For MgTiBi2O6 (R-3), we want the biaxial strain in the (0001) plane at which its strain normal to the plane equals 1.3 % within 0.2 %. Runs with SevenNet-0+D3(BJ) in SevenNet 0.13.0 settle this. Calculations were possible only at -3, -1.5, +1.5 and +3 %.

The search begins at +3 %, with a result of -1.3 %. The value so far is too low. Since a crystal that is stretched in a plane usually gets thinner across it, the next setting should lie on the side that corrects this, so we try -1.5 %, which gives 0.9 %. A straight line through the last two runs reaches the target at about -2.3 %. The nearest available setting is -3 %, which gives 1.9 %. Neither -3 % nor -1.5 % brings the result within the tolerance, although the target of 1.3 % lies between the two, and no setting sits between them. The best we can do is -1.5 %, which gives 0.9 %. Drawing a straight line between the two results, the target would be reached at about -2.1 %.